Which of 11 crystals that contain nitrogen has an elastic constant C11 of 121.34 GPa, within 10.00 GPa? The elastic constant C11 is calculated for one candidate at a time with MACE-MPA-0 in MACE 0.3.16.

The formation energy of each candidate is known from earlier calculations and is listed in the following table.

| candidate | formation energy (eV/atom) |
|---|---|
| Hf2NbCN2 (I4mm) | -1.3427 |
| Mn6PtRuN2 (P4/mmm) | -0.3026 |
| HfNb4N5 (I4/mmm) | -1.1568 |
| Ge2SiN4 (spinel) | -0.2622 |
| Zr3Hf2N5 (I4/mmm) | -1.7729 |
| HfTi5N6 (P-31m) | -1.5043 |
| Si3Pb3N8 (P-6) | 0.0274 |
| ZrVCN (P4/mmm) | -1.0000 |
| AlGa2AsN2 (P3m1) | -0.4855 |
| ZrHf2Ti2N5 (R-3m) | -1.7602 |
| La2Si3N4O3 (P-42_1m) | -2.2067 |

The choice of the next candidate follows a tendency seen in earlier results for crystals that contain nitrogen, where a higher formation energy mostly goes with a lower elastic constant C11.

The search begins with ZrVCN. Its elastic constant C11 is 462.89 GPa. This is too high, so a crystal with a higher formation energy comes next: Si3Pb3N8, whose formation energy is 0.0274 eV/atom. It gives 100.46 GPa. A straight line through the last two results puts the target at a formation energy of about -0.0318 eV/atom. Of the crystals left, Ge2SiN4 comes nearest, with -0.2622 eV/atom, and gives 403.54 GPa. The search ends here without a match for the target of 121.34 GPa. The results obtained so far, read alongside the guiding rule, indicate that the wanted crystal should have a formation energy between -0.2622 eV/atom and 0.0274 eV/atom. No candidate that remains untried has a formation energy in this interval. Of the crystals computed, Si3Pb3N8 came closest, with a value of 100.46 GPa.